For KLaTi2O6 (P4/mmm), the share of O replaced by N giving a lattice parameter a of 3.9517 Å, to within 0.0009 Å, was sought through a series of calculations with PET-OMat-S in UPET 0.3.1. Calculations could be carried out only at 0, 4.17, 8.33 and 16.67 %.

Starting at 4.17 %, the calculation returned 3.9388 Å. The result fell short of the target, but one run alone did not indicate the direction. A second run at 16.67 % gave 3.9523 Å.

The result lay within the tolerance around the target of 3.9517 Å, so no further run was made. Interpolated between the runs, 3.9517 Å itself would have been obtained at about 16.11 %.